## SiGe3Sn4 (P3m1): the biaxial strain in the (0001) plane for a given mean nearest-neighbour distance

Wanted is the biaxial strain in the (0001) plane at which the mean nearest-neighbour distance of SiGe3Sn4 (P3m1) comes to 2.5536 Å, give or take 0.0030 Å. The answer comes from calculations with LDA in CP2K. Runs are possible only at -1.5, 0, +1.5 and +3 %.

The search begins at 0 %, which gives 2.5329 Å. So far the value is too low. It is known that stretching a crystal usually moves its atoms apart. This points to +3 % as the next setting. The result is 2.5584 Å.

The runs at 0 % and +3 % bracket the target. The next run is at +1.5 %, which lies between the two. It gives 2.5456 Å. Neither +1.5 % nor +3 % gives a result within the tolerance. They are neighbours, and 2.5536 Å lies between their results. The nearest is +3 %, with 2.5584 Å. A straight line between the two reaches the target at about +2.4 %.